## Finding the biaxial strain in the (110) plane that gives AlAs (zinc blende) a target density

Target: a density of 3.989 g/cm³ for AlAs (zinc blende), within 0.010 g/cm³. The setting varied is biaxial strain in the (110) plane, and each run is carried out with GFN1-xTB in tblite. Only the settings -4.5, -3, -1.5 and 0 % are available for runs in this workflow.

We start at -1.5 %, which gives 3.965 g/cm³. At this point the result is too low. It is known that stretching a crystal usually lowers its density, so the search moves to -4.5 %, obtaining 4.085 g/cm³.

With the target bracketed by -4.5 % and -1.5 %, the search continues at -3 %. The result is 4.027 g/cm³. No setting meets the tolerance. The target of 3.989 g/cm³ lies between the results for the neighbouring settings -3 % and -1.5 %, but neither is close enough. The nearer is -1.5 %, at 3.965 g/cm³. A straight line between the two results reaches the target at about -2.1 %.